The question taken up next concerns ReMoSeS3 (P3m1): which biaxial strain in the (0001) plane gives it a mean nearest-neighbour distance of 2.4135 Å, to within 0.0007 Å? It is settled by calculations with PBE+D3(BJ) in VASP 6.6.1. Calculations are available at -3, -2, -1 and 0 % and at no other settings.

At -2 %, the starting point, the result is 2.4120 Å. The value so far is too low. Since stretching a crystal usually moves its atoms apart, the next setting is 0 %, which gives 2.4179 Å. The runs at -2 % and 0 % fall on either side of the target. Accordingly, the next run is placed at -1 %, and it yields 2.4153 Å. Between -2 % and -1 %, two adjacent settings, the target of 2.4135 Å is passed, but both results miss it by more than the tolerance. Of these, -2 % comes nearest, at 2.4120 Å. Linear interpolation places the target at about -1.5 %.